Target transverse speed of sound among crystals that contain tantalum

The question is which of 8 crystals that contain tantalum reaches a transverse speed of sound of 2.88 km/s, within 0.07 km/s. I compute the candidates one by one with PET-OMat-S in UPET.

For all candidates, the mean atomic mass is known in advance:

| candidate | mean atomic mass (u) |
|---|---|
| Li2TaPO6 (R-3) | 32.2 |
| Ta3NbN4O4 (Cm) | 63.0 |
| TaMoN (P3m1) | 97.0 |
| TaWMo3 (Cm) | 130.5 |
| TaVSi4 (C222) | 57.4 |
| TaNbV2Se8 (P-1) | 84.0 |
| Ta3Co3RuGe (R3) | 111.7 |
| TaNbMoC2 (R3m) | 78.8 |

Among crystals that contain tantalum, those with a higher mean atomic mass have mostly shown a lower transverse speed of sound in earlier results. I relied on this when selecting candidates. Starting with TaMoN, I obtain a transverse speed of sound of 2.50 km/s. To bring the value up, I pick TaNbV2Se8, with a lower mean atomic mass (84.0 u), and get 2.60 km/s. A straight line through the last two results puts the target at a mean atomic mass of about 47.6 u. Of the remaining candidates, TaVSi4 comes nearest (57.4 u), and it gives 4.33 km/s. A linear estimate from the last two results points to a mean atomic mass near 79.7 u. The closest remaining candidate is TaNbMoC2, at 78.8 u, which gives 3.44 km/s. I am ending the search without a match. From the results so far and the rule that guided the search, the crystal I want should have a mean atomic mass between 78.8 u and 84.0 u, but none of the untried candidates falls in that range. The closest result was that of TaNbV2Se8, at 2.60 km/s.